This search looked for a band gap of 0.963 eV, within 0.090 eV, among 10 crystals that contain selenium. The band gap was computed candidate by candidate with LDA in Elk. The calculations used structures relaxed beforehand with HSE06.

The table below gives the known mean atomic mass of every candidate.

| candidate | structure | mean atomic mass (u) |
|---|---|---|
| PbSe | rock salt | 143.09 |
| Cu2Se | Pn-3m | 68.69 |
| Mg2SeS | P-4m2 | 39.91 |
| MgSn2SeS2 | I4/mmm | 67.47 |
| MgSe | zinc blende | 51.64 |
| InAgTeSe | I2_12_12_1 | 107.32 |
| Mg4TeSe3 | Pm-3m | 57.72 |
| CdSe | zinc blende | 95.69 |
| MgPb2SeS2 | I4/mmm | 96.97 |
| AlAgSe2 | I-42d | 73.20 |

Earlier data on crystals that contain selenium linked a higher mean atomic mass with a smaller band gap in most cases. This relation, limited to crystals that contain selenium, directed the search. The first calculation, for Mg2SeS, returned 2.602 eV. Since the value exceeded the target, CdSe was chosen for its higher mean atomic mass of 95.69 u. Its result was 0.265 eV. A straight line through the two latest results set the target near a mean atomic mass of 79.03 u, so AlAgSe2, at 73.20 u, was calculated next. It gave 1.001 eV. It matched 0.963 eV within the tolerance, which identified it as the crystal looked for. The search took three runs.